Matching a target minimum direct gap among sheets that contain tin

To find which of 11 sheets that contain tin came to a minimum direct gap of 1.7 eV, within 0.1 eV, candidates were calculated singly in VASP with rev-vdW-DF2.

The following table lists the mean nearest-neighbour distance of every candidate, as obtained in earlier calculations.

| candidate | form | mean nearest-neighbour distance (Å) |
|---|---|---|
| PtMoSnSe6 | single layer | 2.525 |
| GeSn3Se4 | single layer | 2.754 |
| SnPbO2 | 4 layers | 2.273 |
| HfSn2Se5S | single layer | 2.661 |
| PbSnS2 | 2 layers | 2.661 |
| SnO2 | single layer | 2.115 |
| Sn2Pb2TeS3 | single layer | 2.721 |
| CdSnP2S6 | 3 layers | 2.200 |
| W2SnSe2S4 | single layer | 2.470 |
| Ge2Sn2TeSe3 | 2 layers | 2.710 |
| PtSn2Se5S | 2 layers | 2.582 |

Earlier results for sheets that contain tin showed that those with a larger mean nearest-neighbour distance mostly had a smaller minimum direct gap, and this guided the choice of candidates. For the first candidate, PbSnS2, the result was 1.3 eV. To raise the value, PtMoSnSe6 was calculated next, its mean nearest-neighbour distance being 2.525 Å and thus smaller. The result was 0.5 eV. PtMoSnSe6 went against the expected trend, moving away from the target, which showed that more than the mean nearest-neighbour distance mattered. Since the value fell short of the target, the next candidate was SnPbO2, with a smaller mean nearest-neighbour distance of 2.273 Å. Its result was 1.7 eV. As this crystal met the target of 1.7 eV, it was taken as the result of the search.